The aim of this part of the work was to locate the strain along [110] under uniaxial stress for which the density of SiC (zinc blende) equals 3.266 g/cm³ within a tolerance of 0.004 g/cm³. The calculations were carried out with PET-MAD-S 1.6 in UPET. Since runs are possible only at -2, -1, 0, +1 and +2 %, the answer is restricted to these values.

At 0 %, the initial run gives 3.218 g/cm³. It is known that stretching a crystal usually lowers its density. As the current result was too low, this pointed to -1 % as the next setting, and the run there gave 3.241 g/cm³.

A straight line through the last two results reaches the target at about -2.1 %. The nearest available setting is -2 %, which gives 3.264 g/cm³. This is close enough to the target of 3.266 g/cm³ to fall within the tolerance, which ended the search.